The task: find the biaxial strain in the (100) plane at which Si5Ge3C4 (Pm) has an in-plane stress of 2.1 GPa, give or take 0.5 GPa. Each trial is an r2SCAN calculation run in GPAW. The available settings are limited to -2.4, -1.2, +1.2 and +2.4 %.

Run one is at +2.4 % and yields 4.4 GPa. The current value is too high, and more stretching needs more tensile stress. Both together point to -1.2 % as the next setting. Running it gives -2.7 GPa.

Using a linear estimate through the last two points gives about +1.2 %. The nearest setting is +1.2 %, and there the value is 2.4 GPa. That is close enough to the target of 2.1 GPa, and we can stop.